For Co11Rh (Pmm2), the question is which pressure gives a maximum atomic spin moment of 1.629 μB within 0.005 μB. Each run is a PBEsol calculation in VASP. The answer is limited to the computed settings, which are 0, 5, 10, 15 and 20 GPa.

Starting at 0 GPa, the run gives 1.666 μB. Because the first run, at the end of the range, gave too high a value, all remaining candidates lie on one side. The next is 5 GPa, with a result of 1.639 μB. The last step went the right way but not far enough, so 10 GPa is next. It gives 1.615 μB. Settings 5 GPa and 10 GPa are adjacent and their results enclose the target of 1.629 μB. Neither lies within the tolerance, so the search ends without a match. The nearest result is 1.639 μB, from 5 GPa. Interpolating linearly gives about 7.1 GPa.

The table that follows lists each run described above, in order.

```
pressure (GPa)  max. spin moment of an atom (μB)
0                                          1.666
5                                          1.639
10                                         1.615
```